### Search over biaxial strain in the (10-10) plane for a chosen strain normal to the plane of Se (P3_221)

The question was at which biaxial strain in the (10-10) plane the strain normal to the plane of Se (P3_221) would be 2.104 %, with a tolerance of 0.200 %. It was answered by runs with PBE+D3(BJ) in GPAW 26.7.0. The runs were restricted to the following settings: -1.6, -0.8, +0.8 and +1.6 %.

A first calculation at +1.6 % yielded −1.900 %.

It was known that a crystal that is stretched in a plane usually gets thinner across it. As the value was too low, +0.8 % was chosen next, and it gave −0.977 %.

A linear estimate from the last two runs gave about −1.87 %, and the calculation was therefore made at −1.6 %, the nearest setting, yielding 2.226 %.

The target of 2.104 % was thereby met within the tolerance, and the search ended after three runs.